The question is which pressure brings the mean nearest-neighbour distance of ScAlBi2O6 (P4/mmm) to 2.018 Å, within 0.002 Å. Calculations with r2SCAN in VASP 6.6.1 answer it. The set of possible settings is limited to 0, 4, 8 and 16 GPa.

First setting: 0 GPa. Result: 2.064 Å. So far the result is too high. Since pressure usually brings the atoms closer together, the next setting is 4 GPa. It gave 2.051 Å. Fitting a straight line to the last two points puts the target at about 14.2 GPa. The run at 16 GPa, the nearest option, gives 2.017 Å. The result lies within the tolerance. No further runs are needed.